Search over uniaxial strain along x for a target shortest interatomic distance in CdGa2Se4 (I-4)

Our aim was to locate the uniaxial strain along x at which CdGa2Se4 (I-4) has a shortest interatomic distance of 2.456 Å, allowing a deviation of 0.001 Å, and we did this through a series of PBE calculations in the unnamed plane-wave code. The set of settings we were able to run comprises -3, -2.25, -1.5, -0.75 and 0 % and nothing else.

We began at -2.25 % and obtained 2.445 Å. Since stretching a crystal usually moves its atoms apart, and the value found so far was too low, the search shifted to -1.5 %, where the result was 2.449 Å. From a linear estimate based on the last two runs we expected the target at about -0.19 %, so we ran at 0 %, the closest setting available, and obtained 2.455 Å. Since this is within the tolerance, the search was complete.

The table below lists all runs described so far, in the order in which they were made.

| strain (%) | shortest distance (Å) |
|---|---|
| -2.25 | 2.445 |
| -1.5 | 2.449 |
| 0 | 2.455 |